Which of 10 crystals of space group I4/mmm has a density of 8.70 g/cm³, within 0.20 g/cm³? To find out, I calculated the density of the candidates one at a time with PBE in VASP. The table below lists the mean atomic mass of each candidate, which was known beforehand:

```
candidate	mean atomic mass (u)
KNd2Sb3	115
Al3B2N5	17
BiTe2N	120
Zn2BeS2O	37
TaSi3	66
RhH2	35
BaBe3	41
ZrGa2S2	59
Ti4B	40
ZnTl4	177
```

The search was guided by a trend seen in earlier results for crystals of space group I4/mmm, namely that a higher mean atomic mass mostly comes with a higher density.

Starting with ZrGa2S2, I obtained a density of 5.17 g/cm³. To bring the value up, the next crystal needed a higher mean atomic mass. I took BiTe2N, with 120 u, and the result was 7.94 g/cm³. That is too low, so I took a crystal with a higher mean atomic mass next: ZnTl4, with a mean atomic mass of 177 u. It gave 8.88 g/cm³. This crystal is therefore the one sought, found after three runs.